The question is which of 12 crystals that contain indium has a band gap of 4.0 eV, within 0.1 eV. We calculate the band gap with r2SCAN in VASP, one candidate at a time. One thing to keep in mind: the structures were relaxed beforehand with a different method, PBE. The mean atomic mass of every candidate is known in advance, so here it is.

```
candidate,structure,mean atomic mass (u)
TaInO4,P2/c,60
LiInAg2,Heusler,84
GaIn10Sn,C2,111
InAlN2,P-4m2,42
AlIn2Sb2P,C2/m,89
In2AsP,R3m,84
InAgAu3Bi,P-6m2,170
AlIn2AsP2,Imm2,66
InAgO2,P6_3/mmc,64
In4SbAsP2,Pmm2,90
Ga2In2As3P,C2,78
KIn2AgSe4,I-4,87
```

Earlier results for crystals that contain indium show that those with a higher mean atomic mass mostly have a smaller band gap. That gives us a way to choose the next candidate.

The first candidate is InAgAu3Bi, which gives 0.0 eV. Since that's too low, we look for a lower mean atomic mass. For TaInO4 the mean atomic mass is 60 u, and the result is 4.0 eV. This result falls within the tolerance, which makes this crystal the one being looked for.